The aim here is to find which of 10 crystals of space group I-42d that contain sulfur has a lattice parameter a of 5.61 Å within 0.02 Å, calculating the lattice parameter a with LDA in SIESTA for one candidate at a time. Each candidate's mean atomic mass, available before the search, appears in the table below.

| candidate | mean atomic mass (u) |
|---|---|
| RbInS2 | 66 |
| Al2CS | 25 |
| InAgS2 | 72 |
| MgCdS2 | 50 |
| AlAgS2 | 50 |
| SnS2 | 61 |
| SiS2 | 31 |
| AlAuS2 | 72 |
| LiAlS2 | 25 |
| AgGaS2 | 60 |

Since earlier results for crystals of space group I-42d that contain sulfur mostly pair a higher mean atomic mass with a larger lattice parameter a, candidates were chosen with this in mind.

The search begins with LiAlS2, which gives a lattice parameter a of 5.49 Å. Being too low, the result leads to SiS2, a candidate with a higher mean atomic mass of 31 u. Its calculation gives 5.21 Å. The result for SiS2 moved away from the target, against the rule of thumb, so the mean atomic mass is evidently not all that counts. The search goes on. Since the result lies below the target, the next candidate has a higher mean atomic mass. It is AlAgS2, at 50 u, and it gives 5.60 Å. That matches 5.61 Å within the tolerance, so this crystal is the one being looked for.